Calculations with PBEsol in VASP are used to find the pressure that brings the band gap of Mg2TeS (P4/mmm) to 1.004 eV, within 0.005 eV. Calculations are available only at the following settings: 0, 2, 4 and 8 GPa.

A first run is made at 2 GPa. It gives 0.980 eV.

A second run is needed to find the direction, since the value is too low. At 8 GPa it gives 1.045 eV.

Drawing a straight line through the last two results puts the target near 4.2 GPa. At 4 GPa, the nearest setting, the value is 1.004 eV.

With this value inside the tolerance, the search is complete after three runs.